The aim is to find, among 13 films with (11-20) faces, one with a surface energy of 0.9 J/m² (tolerance 0.1 J/m²). Candidates are calculated one by one using LDA in the unnamed code. The candidates and their mean nearest-neighbour distances, as obtained in earlier calculations, are as follows:

```
candidate,crystal structure,film,mean nearest-neighbour distance (Å)
ZnCdTeSe(11-20),R3m,10.5 Å,2.5028
VMoN2(11-20),P6_3/mmc,6.9 Å,1.9891
BN(11-20),wurtzite,7.7 Å,1.4834
Ga3AsP2(11-20),P3m1,7.7 Å,2.3279
MgSiO3(11-20),R-3,7.1 Å,1.7536
BP(11-20),wurtzite,9.5 Å,1.8944
ZnCdSe2(11-20),P3m1,6.1 Å,2.4191
Fe3CoNiPt(11-20),P3m1,4.0 Å,2.3567
SiSn2C(11-20),R3m,5.8 Å,2.0935
In2S3(11-20),R-3,9.7 Å,2.4546
NaFeO2(11-20),R-3m,8.6 Å,1.9483
MoN(11-20),P6_3/mmc,7.0 Å,2.0742
CaMn2AsP(11-20),P3m1,3.7 Å,2.3503
```

The choice was guided by earlier results for films with (11-20) faces: where the mean nearest-neighbour distance is larger, the surface energy is mostly lower. Starting with NaFeO2(11-20), the calculated surface energy is 1.4 J/m². The value is above the target, so MoN(11-20) is chosen for its larger mean nearest-neighbour distance of 2.0742 Å. Its result is 2.9 J/m². The result for MoN(11-20) moved away from the target, against the rule of thumb, so mean nearest-neighbour distance does not decide the matter on its own. The search continues. With the result too high, the next choice is ZnCdTeSe(11-20), which has a larger mean nearest-neighbour distance (2.5028 Å). The calculation gives 0.3 J/m². Taking the last two results as points on a straight line places the target at a mean nearest-neighbour distance near 2.4039 Å. With 2.4191 Å, ZnCdSe2(11-20) is the nearest remaining candidate. It gives 0.4 J/m². As the result falls short of the target, the next candidate has a smaller mean nearest-neighbour distance. Ga3AsP2(11-20) (2.3279 Å) yields 0.9 J/m². As this is close enough to the target of 0.9 J/m², no further crystals were examined.